The question was which of 11 crystals that contain selenium had a band gap of 0.6 eV, within 0.1 eV. We calculated the band gap one candidate at a time, with HSE06@PBE in GPAW. The crystal structures had been relaxed with PBE+D3(BJ) before these calculations.

The mean atomic mass did not need calculating. It was known for all candidates, as follows.

| candidate | structure | mean atomic mass (u) |
|---|---|---|
| AlGaSeS | P3m1 | 51.93 |
| Sb3AsTe4Se2 | Pm | 110.85 |
| Ga4In4Se7S | P3m1 | 82.69 |
| Hf3Se2S4 | Cm | 91.29 |
| Al2GaInTeSe3 | Cm | 75.38 |
| Sb4Te4SeS | Pm | 110.85 |
| Mo4SeS7 | P3m1 | 57.27 |
| BiSb3Te2Se4 | Pm | 114.53 |
| W3MoSe8 | P-6m2 | 106.60 |
| Al2In4Se3S3 | Cm | 70.53 |
| ZrSeS | C2/m | 67.42 |

For crystals that contain selenium, earlier data linked mean atomic mass and band gap. A higher mean atomic mass mostly came with a smaller band gap. That guided which candidate we tried.

First came Al2In4Se3S3. Its band gap was 1.9 eV. Above the target. A crystal with a higher mean atomic mass was needed. We took BiSb3Te2Se4 (114.53 u), which gave 0.6 eV. This was the one. It met the target of 0.6 eV, and the search ended after two runs.